Adjusting pressure to set the mean nearest-neighbour distance of AgGaS2 (I-42d)

The aim is to find the pressure at which the mean nearest-neighbour distance of AgGaS2 (I-42d) equals 2.317 Å to within 0.002 Å. Calculations were performed with LDA in SIESTA. Calculations are available only at 0, 1, 2 and 4 GPa.

A first run was made at 4 GPa. It gives 2.300 Å.
The result is too low. The side of the next step is fixed by the fact that pressure usually brings the atoms closer together, and the run at 1 GPa gave 2.324 Å.
Drawing a straight line through the last two points places the target at about 1.9 GPa. The run at 2 GPa, the nearest available setting, gives 2.316 Å.
This is within the tolerance, and the search ends after three runs.